Which shear strain between [001] and [110] puts the mean nearest-neighbour distance of MnFeNi9Pt (P4mm) at 2.462 Å, within 0.002 Å? Calculations with SevenNet-0 in SevenNet settle it. Runs are only available at 0, +1.5, +3 and +4.5 %.

At 0 % the result is 2.485 Å. The value from the first run, at the edge of the available settings, is too high. That leaves one direction only, and +1.5 % gives 2.474 Å. Drawing a straight line through the last two results gives about +3.1 %. At +3 %, the closest setting, the result is 2.463 Å. This hits the target: 2.463 Å at +3 %, after three runs in total.

Every run above is in the table below, in the order it was made.

```
strain (%),mean nearest-neighbour distance (Å)
0,2.485
1.5,2.474
3,2.463
```